Here we search for one setting. What biaxial strain in the (100) plane brings the effective electron mass of La4LuYO9 (Cm) to 1.430 mₑ? We accept any result within 0.008 mₑ. The runs use GPAW with PBEsol. Runs are possible at -0.5, 0, +0.5 and +1 %, and at no other setting.

First try: 0 %. This gives 1.307 mₑ. The value is below the target. With a single point we cannot yet see the direction. We try +1 %. The result is 1.430 mₑ. The result lies within the tolerance. The search is over after two runs.